**Finding the biaxial strain in the (0001) plane at which MoN (P6_3/mmc) reaches a target mean nearest-neighbour distance**

To locate the biaxial strain in the (0001) plane at which MoN (P6_3/mmc) attains a mean nearest-neighbour distance of 2.149 Å within 0.001 Å, we performed LDA calculations in the unnamed code at several settings. Runs are available at -1, 0, +1 and +2 % and at no other setting.

We begin at -1 %, where the calculation yields 2.127 Å.

As the current result is too low and stretching a crystal usually moves its atoms apart, the search continues on the side this indicates, with +1 %. That run gives 2.142 Å.

Drawing a straight line through the two most recent results, we estimate that the target is reached near +1.9 %. We therefore run at +2 %, the closest available setting, and obtain 2.150 Å.

Since this falls inside the tolerance, the search ends, after three runs in total.